Which share of Mo replaced by Nb brings MoN (NiAs type) to the wanted lattice parameter a?

Our target is a lattice parameter a of 2.85 Å for MoN (NiAs type), within 0.01 Å. We vary the share of Mo replaced by Nb and calculate each setting with r2SCAN in the unnamed plane-wave code. At present the workflow accepts just the settings 0, 33.3, 50, 83.3 and 100 %.

We begin with a run at 33.3 %, which gives 2.88 Å. Since the value is too high and one point gives no direction, we make a second run at 50 %. It yields 2.89 Å. The direction is wrong, so the next run is at 0 %, on the opposite side. It yields 2.85 Å. The value is close enough to 2.85 Å, so no further runs follow.